The question was at which share of N replaced by O the lattice parameter a of TaNb4N5 (Cm) would come to 7.7068 Å, with a tolerance of 0.0007 Å. Calculations with r2SCAN in VASP 6.6.1 were used to answer it. Runs could be carried out only at 0, 6.67, 10 and 20 %.

A first run was made at 20 %. It gave 7.7333 Å.

The first result, obtained at the end of the available range, was too high. Only one direction was left to search, and 6.67 % was tried next. It gave 7.7048 Å.

Since the target fell between the values at 6.67 % and 20 %, we chose 10 %, which lies between them, and obtained 7.7081 Å.

No setting met the requirement. The neighbouring settings 6.67 % and 10 % gave results on either side of 7.7068 Å, and both were outside the tolerance. 10 % came closest, at 7.7081 Å, and linear interpolation placed the target at roughly 8.7 %.